## A screen of crystals that contain gallium by maximum zone-centre phonon frequency without LO shift

The target is a maximum zone-centre phonon frequency without LO shift of 393.08 cm⁻¹, within 20.00 cm⁻¹. There are 13 crystals that contain gallium to choose from. Candidates are calculated one by one, using PBEsol in VASP 6.6.1. The bulk modulus of every candidate is known from earlier calculations. Here they are.

\begin{tabular}{lr}
\hline
candidate & bulk modulus (GPa) \\
\hline
Ga5InP6 (Pmm2) & 81.6 \\
GaSb (R-3m) & 49.8 \\
Ga2InAsP2 (Imm2) & 73.5 \\
GaIn2Sb2As (I-4m2) & 49.3 \\
LiGa2Ir (Heusler) & 139.9 \\
ScGaCu2O4 (P-3m1) & 153.6 \\
YGa2InO6 (R3) & 177.1 \\
GaIn4As5 (I-4) & 58.0 \\
SrGa2Pt3 (P6/mmm) & 143.9 \\
ScGaIn2O6 (P-6m2) & 174.1 \\
Y3GaN4 (P-4m2) & 124.2 \\
Ga2Mo3 (P4/mbm) & 219.5 \\
Al2GaAs2P (Cm) & 76.3 \\
\hline
\end{tabular}

Earlier results cover crystals that contain gallium. In them, the maximum zone-centre phonon frequency without LO shift is mostly higher where the bulk modulus is higher. This helps decide which candidate to try.

GaIn2Sb2As is calculated first. The result is 210.77 cm⁻¹. The value falls short. So the search moves to a higher bulk modulus. Next is Y3GaN4, with 124.2 GPa. It yields 601.63 cm⁻¹. A straight line through the last two results puts the target at a bulk modulus of about 84.2 GPa. Among the crystals left, Ga5InP6 comes nearest, at 81.6 GPa. It gives 379.42 cm⁻¹. The value lies within the tolerance. The crystal we wanted has been found.